At which pressure does YScTi2O6 (P3m1) have a lattice parameter a of 3.3990 Å, within 0.0009 Å? The calculations below, done with PBE in VASP, answer this. Runs are possible only at 0, 1.5, 3, 4.5 and 6 GPa.

Starting at 0 GPa gives 3.4174 Å.

The value so far is too high. Since pressure usually shortens the lattice parameters, the next run was 3 GPa, which gave 3.4081 Å.

A linear estimate through the last two runs gives about 5.9 GPa. 6 GPa is the nearest setting there, with 3.3987 Å.

This meets the target of 3.3990 Å within the tolerance, and the search stops after three runs.